Target: a transverse speed of sound of 1.065 km/s, within 0.100 km/s. Candidates: 15 crystals that contain zirconium. Each is calculated in turn with PET-OMat-S in UPET. For each candidate, the mean atomic mass is already known. It is given below.

| candidate | structure | mean atomic mass (u) |
|---|---|---|
| ZrWMo2N4 | P-3m1 | 65.4 |
| ZrHf2CN2 | Imm2 | 81.4 |
| Zr4Co4Sb3As | P-43m | 86.7 |
| ZrHf4Ti2IrSi8 | Pm | 82.4 |
| Zr3TiRe8 | P3m1 | 150.9 |
| Zr2HfTiSi4Ge4 | C2 | 67.6 |
| ZrRuSi2 | Pmn2_1 | 62.1 |
| ZrHf2N4 | Pm | 72.0 |
| ZrTiInC | P-6m2 | 66.5 |
| Zr2CrMo5N8 | P2/m | 51.6 |
| ZrCuPb2 | P4/nmm | 142.3 |
| Zr2TiCrN4 | P2/m | 42.3 |
| Zr5C2N3 | C2/m | 52.2 |
| ZrHfN2 | P4/mmm | 74.4 |
| Zr3Ti3SiGe2 | P-62m | 65.6 |

For crystals that contain zirconium, earlier results link the mean atomic mass to the transverse speed of sound. A higher mean atomic mass mostly means a lower transverse speed of sound. Candidates are chosen accordingly. ZrHf4Ti2IrSi8 is calculated first. It gives 2.995 km/s. The value lies above the target. So the next candidate should have a higher mean atomic mass. ZrCuPb2 is chosen, at 142.3 u. Its result is 1.114 km/s. This crystal is the one sought. The search ends after two runs.